# Target volume per atom of SnSiO4 (C2) and the corresponding biaxial strain in the (010) plane

A volume per atom of 17.19 Å³, within 0.06 Å³, was sought for SnSiO4 (C2) by varying the biaxial strain in the (010) plane. All runs were performed with MACE-MPA-0+D3(BJ) in MACE. Only the values -2.4, -1.2, 0, +1.2 and +2.4 % can be sampled in the calculations.

At 0 %, the first calculation yielded 17.88 Å³.

Because stretching a crystal usually gives it more volume, a value that is too high indicates on which side the next setting should lie. Accordingly, -2.4 % was tried, with a result of 17.22 Å³.

As this falls within the tolerance, no further settings were examined.